### Setting the biaxial strain in the (11-20) plane to obtain a given density for Mg3Sb2 (P-3m1)

Using PET-OMat-S in UPET, we determine the biaxial strain in the (11-20) plane at which Mg3Sb2 (P-3m1) attains a density of 3.958 g/cm³, to within 0.004 g/cm³. We compute this quantity only at -1, -0.5, 0, +0.5 and +1 %.

Starting at +0.5 %, we obtain a value of 3.939 g/cm³. So far the value is too low. The known trend that stretching a crystal usually lowers its density points toward -0.5 %, and the run there produces 3.981 g/cm³. Drawing a straight line through the two latest results places the target at about +0.05 %. At the nearest setting, 0 %, we find 3.959 g/cm³. With this value inside the tolerance around the target of 3.958 g/cm³, the search concludes.